Which of the crystals of two elements has the wanted Fermi velocity

Of 9 crystals of two elements, one is sought whose Fermi velocity is 11.3 ×10⁵ m/s, within 0.4 ×10⁵ m/s. Runs use PBEsol in VASP 6.6.1, one candidate after another. The table lists the mean nearest-neighbour distance for each candidate, taken from earlier calculations.

| candidate | structure | mean nearest-neighbour distance (Å) |
|---|---|---|
| FeGe | zinc blende | 2.30 |
| CuAg | P3m1 | 2.59 |
| SbTe | P6_3/mmc | 3.04 |
| Ni2Pd | I4/mmm | 2.48 |
| NbMo3 | P4/mmm | 2.74 |
| TbH2 | fluorite | 2.24 |
| In2Pt | antifluorite | 2.76 |
| CdCu3 | Pmmm | 2.53 |
| TaRh3 | Cu3Au type | 2.72 |

In earlier results for crystals of two elements, the Fermi velocity was mostly higher where the mean nearest-neighbour distance was larger. This rule, limited to crystals of two elements, informs the selection.

1. Starting with TbH2, the result is 0.6 ×10⁵ m/s.
2. Below the target, so the search moves to a larger mean nearest-neighbour distance. In2Pt, with 2.76 Å, gives 11.4 ×10⁵ m/s.

This is the crystal that was looked for, so the search ends here.